**Finding the strain along [0001] under uniaxial stress at which Al4Pt3Ir (R3) reaches a set volume per atom**

The task is to find the strain along [0001] under uniaxial stress at which Al4Pt3Ir (R3) has a volume per atom of 14.294 Å³, within 0.009 Å³. The runs use PBEsol in VASP. The setting must be one of -2, -1, 0, +1 and +2 %, as no other runs are possible.

Starting at 0 %, the result is 14.320 Å³.

Here the value is too high. It is known that stretching a crystal usually gives it more volume, so −1 % is chosen next. The run gives 14.277 Å³.

As the target of 14.294 Å³ sits between the results of the neighbouring settings −1 % and 0 % and neither is within the tolerance, no setting fits. −1 % is the closer of the two, at 14.277 Å³. Drawing a straight line between the two results, the target would be met at about −0.6 %.